### VGaO4 (Pmc2_1): finding the right biaxial strain in the (001) plane for a target band gap

We want the band gap of VGaO4 (Pmc2_1) at 1.49 eV, within 0.01 eV, and need the biaxial strain in the (001) plane that gets us there. Method: PBE, program: Quantum ESPRESSO 7.5. The available settings are limited to -3, -2, -1 and 0 %, and the answer must be sought among these.

The first run, at -3 %, gives 1.52 eV.

Since the first run already used an extreme setting and its value was too high, the search can only move one way. -2 % is next and gives 1.49 eV. That matches 1.49 eV within the tolerance. Search finished.